# Control of density in SiSn7 (P3m1) by biaxial strain in the (0001) plane

This section searches for the biaxial strain in the (0001) plane that gives SiSn7 (P3m1) a density of 5.450 g/cm³, with a tolerance of 0.010 g/cm³. All runs use SCAN, as implemented in VASP. Calculations are available only at -1.5, -0.75, 0, +0.75 and +1.5 %.

The first run, at 0 %, gives 5.383 g/cm³. The value so far is too low. Since stretching a crystal usually lowers its density, the next setting is -1.5 %, which gives 5.511 g/cm³. The last two runs, joined by a straight line, point to about -0.79 %. At -0.75 %, the nearest available setting, the result is 5.447 g/cm³. This meets the target of 5.450 g/cm³ within the tolerance, and no further runs are needed.

The following table collects every run described above, ordered as they were carried out.

| strain (%) | density (g/cm³) |
|---|---|
| 0 | 5.383 |
| -1.5 | 5.511 |
| -0.75 | 5.447 |